# Finding the biaxial strain in the (100) plane that gives CoSbS (Pmn2_1) the wanted mean nearest-neighbour distance

We want the biaxial strain in the (100) plane at which CoSbS (Pmn2_1) has a mean nearest-neighbour distance of 2.309 Å, within 0.004 Å. The calculations for this are done with PET-OMat-S in UPET. The available settings are -3, -2, -1 and 0 %, and runs can only be done at these values.

The first run, at −2 %, gives 2.316 Å. The value so far is too high. Since stretching a crystal usually moves its atoms apart, the next run uses −3 %, and it gives 2.297 Å. No setting hits the target of 2.309 Å. It falls between the results for −3 % and −2 %, which sit next to each other, yet both miss by more than the tolerance. The nearest result comes from −2 %: 2.316 Å. Drawing a straight line between the two gives an estimate of about −2.4 %.